### Identifying a crystal of suitable band gap among crystals that contain indium

Among 10 crystals that contain indium, the aim is to find one whose band gap equals 0.631 eV to within 0.060 eV. Candidates are calculated one after another with PBE in CP2K 2026.2. The crystal structures used in these calculations had previously been relaxed with PBEsol. Each candidate's mean atomic mass is known in advance and appears in the following table.

```json
[
  {"candidate": "In3BP4 (R3m)", "mean atomic mass (u)": 60},
  {"candidate": "In2SbP (P-4m2)", "mean atomic mass (u)": 96},
  {"candidate": "Lu6ZnInC2 (P4/mmm)", "mean atomic mass (u)": 125},
  {"candidate": "In3As2N (I-4m2)", "mean atomic mass (u)": 85},
  {"candidate": "ScAlGaInO6 (R3)", "mean atomic mass (u)": 35},
  {"candidate": "YScIn2N4 (Cm)", "mean atomic mass (u)": 52},
  {"candidate": "Ca3In2As4 (Pnnm)", "mean atomic mass (u)": 72},
  {"candidate": "AlGaIn2N4 (R3m)", "mean atomic mass (u)": 48},
  {"candidate": "AlGaInP3 (Imm2)", "mean atomic mass (u)": 51},
  {"candidate": "Sc2InB2N5 (R-3m)", "mean atomic mass (u)": 30}
]
```

Within crystals that contain indium, earlier results link a higher mean atomic mass to a smaller value of band gap in most cases. The candidates are chosen accordingly.

First, ScAlGaInO6 is calculated, giving a band gap of 3.251 eV. Too high a value calls for a higher mean atomic mass, so Lu6ZnInC2 (125 u) follows. It gives 0.000 eV. The result lies below the target. The search therefore moves to In3As2N, whose mean atomic mass is lower at 85 u, and obtains 0.000 eV. This result is too low, so the next candidate has a lower mean atomic mass: Ca3In2As4, with 72 u. It gives 0.220 eV. From a linear estimate, the target corresponds to a mean atomic mass of about 48 u. The search continues with AlGaIn2N4, whose mean atomic mass of 48 u is nearest, and obtains 0.410 eV. Taken together with the rule that guided the search, the results so far place the mean atomic mass of the wanted crystal between 35 u and 48 u. None of the untried candidates has a mean atomic mass in that interval, so the search ends here after five runs. The closest result was that of AlGaIn2N4, at 0.410 eV.